Using CP2K 2026.2 with LDA, runs for AlIn3As4 (Cm) at different values of thickness of a film with (010) faces are made until the ionisation energy comes within 0.010 eV of 5.301 eV. Only 4.2, 6.3, 8.4 and 10.5 Å are available as settings for the runs.

First run at 10.5 Å: 5.062 eV.

Undershoot on run one, taken at the limit of the settings. Moving inward to 6.3 Å, the value is 5.114 eV.

The value moved toward the target without reaching it. A run further along, at 4.2 Å, returns 5.299 eV.

Close enough to 5.301 eV. Done after three runs.

Every run mentioned above appears in the table below, in run order.

| thickness (Å) | ionisation energy (eV) |
|---|---|
| 10.5 | 5.062 |
| 6.3 | 5.114 |
| 4.2 | 5.299 |